The task is to find the biaxial strain in the (001) plane at which TiO2 (I4_1/amd) has a maximum zone-centre phonon frequency without LO shift of 584 cm⁻¹, to within 5 cm⁻¹. Calculations with PBEsol, run in VASP, are used for this. Only the settings -2, -1, 0, +1 and +2 % can be computed.

The first run, at 0 %, gives 621 cm⁻¹. The result exceeds the target, but from one run alone the direction of change is unknown. A second run at -2 % gives 668 cm⁻¹. A straight line through the last two points puts the target near +1.6 %. We run at +2 %, the nearest available setting, and obtain 575 cm⁻¹. Since the target falls between the values at 0 % and +2 %, the next run is at +1 %. It gives 598 cm⁻¹. The target of 584 cm⁻¹ falls between the results of two adjacent settings, +1 % and +2 %. Both miss the tolerance. The nearer result belongs to +2 % and is 575 cm⁻¹. On a straight line between the two results, the target is reached at about +1.6 %.